This search runs through 14 crystals of space group P1 one at a time, calculating the band gap with PBEsol in GPAW 26.7.0, until one gives 3.251 eV within 0.200 eV. Known values of the formation energy, from previous calculations, for all candidates:

| candidate | formation energy (eV/atom) |
|---|---|
| ZrSi2GeO8 | -2.5651 |
| Si4Ge6SnPb | 0.0985 |
| Cd2GeSnP4 | -0.0499 |
| SiGeSnO6 | -1.9213 |
| BaSr3Sn4O8 | -2.0798 |
| ZrSiGeSnO8 | -2.2272 |
| AlGa2In2As5 | -0.2861 |
| GeSnSe3S | -0.2718 |
| Ga2Ag2SeS3 | -0.3543 |
| Mg2WMoH4O10 | -1.9646 |
| CrWMo2O12 | -1.8997 |
| AlInB6As4P4 | -0.0076 |
| CsAlSiO4 | -2.7311 |
| ScInSiGeO7 | -2.4306 |

For crystals of space group P1, earlier results link a higher formation energy to a smaller band gap in most cases. Candidates are chosen with this in mind.

1. The calculation for CrWMo2O12 comes first and yields 1.184 eV.
2. The value is too low. The candidate CsAlSiO4 has a lower formation energy, -2.7311 eV/atom, and its result is 4.029 eV.
3. A straight line through the two latest results gives a formation energy of about -2.5037 eV/atom. ZrSi2GeO8 comes nearest with -2.5651 eV/atom, and its result is 4.543 eV.
4. ZrSi2GeO8 moved the value away from the target. The formation energy is therefore not the only factor, and the search continues. Since the value is above the target, the search moves to a higher formation energy. SiGeSnO6, at -1.9213 eV/atom, yields 2.963 eV.
5. Fitting a straight line to the last two points places the target near a formation energy of -2.0387 eV/atom. BaSr3Sn4O8, with -2.0798 eV/atom, is nearest among those left and yields 1.555 eV.
6. The result for BaSr3Sn4O8 moved away from the target, against the rule of thumb. The formation energy alone does not decide the outcome. The search continues. Since the value is below the target, the search moves to a lower formation energy. ScInSiGeO7, at -2.4306 eV/atom, yields 3.374 eV.

The search ends with this crystal.